Choosing among crystals that contain germanium by band gap

The task is to find, among 13 crystals that contain germanium, one with a band gap of 1.52 eV within 0.20 eV. Candidates are calculated one after another using PBE0@PBE in GPAW. Before these calculations, all structures were relaxed using PBE. The mean atomic mass needs no calculation, as it is known for all candidates. It is shown in the table below.

```json
[
  {"candidate": "Si2GeN4", "structure": "Pm", "mean atomic mass (u)": 26.40},
  {"candidate": "HfGeO4", "structure": "P-4m2", "mean atomic mass (u)": 52.52},
  {"candidate": "Na2ZnGeO4", "structure": "C2/m", "mean atomic mass (u)": 31.00},
  {"candidate": "SiGeSn2O8", "structure": "Immm", "mean atomic mass (u)": 38.84},
  {"candidate": "HfSi2Ge3N8", "structure": "Pm", "mean atomic mass (u)": 40.33},
  {"candidate": "Si3GeO8", "structure": "P2/m", "mean atomic mass (u)": 23.74},
  {"candidate": "SiGe2SnO8", "structure": "C2", "mean atomic mass (u)": 35.00},
  {"candidate": "SiGe2", "structure": "P3m1", "mean atomic mass (u)": 57.78},
  {"candidate": "ZrSi2GeO8", "structure": "P2/m", "mean atomic mass (u)": 29.00},
  {"candidate": "ZrGeO4", "structure": "I4_1/a", "mean atomic mass (u)": 37.98},
  {"candidate": "Si7Ge3", "structure": "Cm", "mean atomic mass (u)": 41.45},
  {"candidate": "Rb2GeS3", "structure": "C2/m", "mean atomic mass (u)": 56.62},
  {"candidate": "SiGeO4", "structure": "P-3m1", "mean atomic mass (u)": 27.45}
]
```

Earlier results for crystals that contain germanium show that those with a higher mean atomic mass mostly have a smaller band gap, and we use this to guide the choice.

For SiGeO4, the first candidate, the calculated band gap is 6.40 eV. The value lies above the target, and the next choice is therefore SiGe2, with a higher mean atomic mass of 57.78 u. Its result is 1.66 eV. This crystal meets the requirement, so no further candidates need to be checked.